A search of crystals of three elements for a given band gap

The task is to find a crystal with a band gap of 5.474 eV, within 0.100 eV, among 12 crystals of three elements. The band gap of each candidate is computed separately with HSE06 in VASP 6.6.1.

The formation energy of each candidate is known from earlier calculations and is listed below.

```
candidate  structure  formation energy (eV/atom)
Ge2Bi2S5          Cm                     -0.2172
MgCdO2           R3m                     -1.8287
ScAuO2          R-3m                     -2.3631
SrHfN2          R-3m                     -1.4955
CdHg5Se6        P31m                     -0.3740
CaIn2O4       spinel                     -2.0867
AlGaSe2       I4/mcm                     -0.7052
MgCd2Te3        P3m1                     -0.7343
Li6Br3N        P-3m1                     -1.1920
LuNbO4        I4_1/a                     -3.3142
VCuO3            R-3                     -1.7772
BaSrPb4         P2/m                     -0.4996
```

The choice is guided by a trend seen in earlier results for crystals of three elements: a higher formation energy mostly comes with a smaller band gap.

For CdHg5Se6, the first candidate, the calculation gives 0.203 eV.

The result is below target, so a lower formation energy is called for. ScAuO2 has -2.3631 eV/atom and comes out at 2.998 eV.

The result falls short of the target. We therefore choose LuNbO4, whose formation energy is lower (-3.3142 eV/atom), and obtain 5.491 eV.

This crystal is the one sought, and the search ends.